**Finding the biaxial strain in the (001) plane that gives Ba2LaCu3O7 (Pmmm) a chosen in-plane stress**

Using PET-MAD-S 1.6 in UPET 0.3.1, we look for the biaxial strain in the (001) plane at which Ba2LaCu3O7 (Pmmm) has an in-plane stress of -6.4 GPa, give or take 0.6 GPa. The workflow can run calculations only at -2, -1, +1 and +2 %.

We start at +2 % and obtain 5.0 GPa.
The next run uses +1 %. It was chosen because the value so far is too high and because more stretching needs more tensile stress. The result is 2.6 GPa.
A straight line through the last two runs reaches the target at about -2.8 %. The nearest setting available is -2 %, which gives -6.0 GPa.
The result is within the tolerance, which ends the search.